This search covers 13 crystals of space group C222. The target is a formation energy of -2.42 eV/atom, within 0.10 eV/atom, calculated with PBEsol in the unnamed plane-wave code for one candidate at a time. The table below lists the mean nearest-neighbour distance for each candidate, taken from earlier calculations.

```
candidate,mean nearest-neighbour distance (Å)
ZrTiGe2O8,1.92
Si2SnO6,1.65
Si2GeO6,1.63
TaV2Ge6,2.58
Al2Ga4P3N3,2.05
Ti2NbSi4Ge2,2.56
AlIn3Au2Sb6,2.70
AlIn3Tl2Sb6,2.77
Zr2TiO6,1.87
Ti2VSi4Ge2,2.54
Ti2TaSi4Ge2,2.56
ZrHfMo2O8,2.02
Fe2TeSe,2.36
```

Within crystals of space group C222, earlier data show that crystals with a larger mean nearest-neighbour distance mostly also have a higher formation energy. This is used to direct the search. The calculation for Al2Ga4P3N3, the first candidate, gives a formation energy of -0.50 eV/atom. The value lies above the target. The next candidate has a smaller mean nearest-neighbour distance: Si2GeO6, at 1.63 Å, which gives -2.42 eV/atom. This crystal is the one sought, and the search ends here.